Screening crystals of three elements by effective hole mass

Which of these 15 crystals of three elements reaches an effective hole mass of 0.50 mₑ, to within 0.06 mₑ? To find out, we run rSCAN calculations in VASP, one crystal after another. Structure relaxation was done in an earlier step, using PBEsol. The table below lists the band gap of each candidate, taken from earlier calculations.

```
candidate	structure	band gap (eV)
Al2Ga3As5	Imm2	1.479
SiSn3O8	Immm	2.078
AlB3As4	P-43m	1.037
AgAuS	Cmcm	0.460
HfGeO4	Cmmm	2.233
LiAgS	Cmcm	2.054
LiSbS2	P-3m1	1.277
Zn3Cd2Te5	R3m	1.337
GaInN2	P6_3mc	0.619
La5AlO9	R3	4.375
InBN2	P3m1	1.071
Al2Ga3P5	Imm2	1.903
GdGa3O6	Cm	2.784
ZnGeN2	R-3m	1.247
CsPbI3	I4/mcm	1.690
```

Among crystals of three elements, a larger band gap has mostly gone with a larger effective hole mass in earlier results, and the search uses this to choose candidates.

1. To begin, we calculate Al2Ga3P5 and obtain 0.28 mₑ.
2. That is too low, so we move to a crystal with a larger band gap: SiSn3O8, at 2.078 eV. It gives 1.44 mₑ.
3. Too high, so we pick a candidate with a smaller band gap. LiAgS has 2.054 eV and gives 0.93 mₑ.

Summary of the search: the results so far, together with the rule that steered it, place the wanted band gap between 1.903 eV and 2.054 eV. None of the candidates left untried falls within those bounds, so the search ends with no match. The closest value came from Al2Ga3P5, at 0.28 mₑ.